### Crystals that contain germanium screened for a given minimum direct gap

The question was which of 15 crystals that contain germanium would give a minimum direct gap of 6.40 eV, with a tolerance of 0.20 eV. Candidates were calculated one after the other with HSEsol in VASP. The geometries came from an earlier relaxation with r2SCAN.

The known mean atomic mass of each candidate is given below.

```
candidate   structure  mean atomic mass (u)
TiSi2GeO8        P3m1                    25
ZrHfGe2O8          Cm                    45
SiGe3           P-4m2                    61
TiGeO4         P2_1/c                    31
Ge3P4           P-43m                    49
ZrHfGeO6         P3m1                    49
AlGeP            P3m1                    44
SiGeO4           P2_1                    27
Ge2Sb2Se5          Cm                    87
ZrGeO4         P2_1/c                    38
ZnCu2GeSe4      I-42m                    73
Ge4PbO9            C2                    46
Ge2SiN4        spinel                    33
Si5Ge3           Cmm2                    45
In2SiGeO7          Cm                    40
```

Earlier results for crystals that contain germanium showed that those with a higher mean atomic mass mostly had a smaller minimum direct gap, and this guided the choice of candidates.

1. The search began with ZrHfGeO6. Its minimum direct gap was calculated as 3.70 eV.
2. The value fell short of the target, so the search turned to a crystal with a lower mean atomic mass, TiGeO4 at 31 u. The result was 3.08 eV.
3. TiGeO4 did not follow the rule of thumb, and its result ended further from the target. The mean atomic mass therefore did not fully decide the outcome, and we carried on. With the result too low, we chose TiSi2GeO8, whose mean atomic mass of 25 u was lower. Its calculation gave 6.32 eV.

With this result close enough to 6.40 eV, the search among the crystals was complete.